In this exercise, the density of 16 crystals that contain scandium is calculated one at a time with rev-vdW-DF2 in VASP until one comes within 0.200 g/cm³ of 4.540 g/cm³.

Known in advance is the mean atomic mass of each candidate, as listed here:

```
candidate        structure  mean atomic mass (u)
ScGa3B2N6             P3m1                    30
Sc2Pb2Se5            P-3m1                   100
ScGaGe2Te5             R3m                   100
ScSbTeSe2             P2/m                    90
ScGeSbSe4              R3m                    79
ScGe2BiSe5             R3m                    88
ScPdSb        half-Heusler                    91
MgSc             CsCl type                    35
Sc2Sb2Te3Se3            Pm                    95
ScNbTe2Se2           P-6m2                    92
Sc2MnGeTe5            P3m1                    95
ScB7N8                Imm2                    15
Sc4Te5Se              R-3m                    90
ScAlBN3               Cmcm                    21
KScO2                 R-3m                    29
Sc2BiClO4           P4/mmm                    50
```

In earlier results for crystals that contain scandium, crystals with a higher mean atomic mass mostly show a higher density. That is the rule used here to select candidates. First, Sc2Sb2Te3Se3 is calculated, giving 5.608 g/cm³. Since the result is too high, we pick a crystal with a lower mean atomic mass, namely ScGeSbSe4 (79 u), and get 5.301 g/cm³. From a linear estimate based on the last two results, the target lies near a mean atomic mass of 39 u. We take MgSc (35 u) and get 2.524 g/cm³. Since the result is too low, we pick a crystal with a higher mean atomic mass, namely Sc2BiClO4 (50 u), and get 4.656 g/cm³. Here the search ends, since this is the crystal we wanted.